## Finding the share of In replaced by Zn that sets the lattice parameter a of In2SbAs (P3m1)

At what share of In replaced by Zn does the lattice parameter a of In2SbAs (P3m1) reach 4.3380 Å, to within 0.0090 Å? We answer this with calculations using PBE+D3 in SIESTA. We are restricted to the settings 0, 5.56, 12.5 and 25 %, since runs are possible at these and at no others.

Starting at 5.56 %, the result is 4.4674 Å. This is too high, and a single run cannot tell us which way to go, so a second run is made at 0 %. It gives 4.5090 Å. The straight line through the last pair of points crosses the target at about 22.9 %, so the next run is at 25 %, the nearest setting. It yields 4.3334 Å. This meets the target of 4.3380 Å within the tolerance, and the search ends after three runs.